# How the share of Ge replaced by Zr sets the density of Si3Ge3N8 (R-3m)

Our aim is a density of 5.405 g/cm³ for Si3Ge3N8 (R-3m), within 0.010 g/cm³, by choosing the share of Ge replaced by Zr. We find the right setting through PBEsol calculations done with Quantum ESPRESSO 7.5. We are restricted here to a fixed set of settings, namely 0, 33.3, 66.7 and 100 %.

At 66.7 %, the first calculation yields 5.215 g/cm³. The result falls short of the target, and we do not yet know which way to go. So we try 0 %, where the value is 5.409 g/cm³. This value is close enough to the target, so the search is finished. Between the runs, a value of exactly 5.405 g/cm³ would be expected at roughly 1.4 %.